### Minimum direct gap of SrMgSe2 (R-3m) as a function of biaxial strain in the (0001) plane

The search determines the biaxial strain in the (0001) plane at which the minimum direct gap of SrMgSe2 (R-3m) reaches 2.401 eV to within 0.020 eV, using PBEsol calculations in GPAW. The runs are restricted to -1.5, -0.75, 0, +0.75 and +1.5 %.

Initially, at 0 %, the value is 2.248 eV.

As the value is too low and the trend unknown, a second run at -1.5 % yields 2.409 eV.

This meets the target within the tolerance and concludes the search.